The question here is which of 13 crystals of space group C2/c has a density of 8.6 g/cm³, within 0.2 g/cm³. The density was calculated with PBEsol in VASP 6.6.1, for one candidate at a time. Before the search, the mean atomic mass of each candidate was already available. It is listed below.

```
candidate  mean atomic mass (u)
SiGe                      50.36
LaNbS4                    60.01
SbSe2                     93.23
Li2TaNbO6                 38.37
SnSiO4                    35.13
SnSeO4                    43.61
AlCuAg2                   76.57
PdAs2                     85.42
Sr2ScTaO6                 49.71
LiVO3                     21.18
Li5HfP3                   34.01
LuYSi2O7                  39.28
Na3I2Cl                   59.70
```

For crystals of space group C2/c, earlier results indicate that the density is mostly higher where the mean atomic mass is higher. The choice of candidates follows this trend.

For the first candidate, Li2TaNbO6, the calculation yields a density of 5.3 g/cm³.

This is too low, so the next candidate should have a higher mean atomic mass. We chose AlCuAg2, with a mean atomic mass of 76.57 u, which gives 8.6 g/cm³.

This crystal therefore meets the requirement, and no further candidates need to be calculated.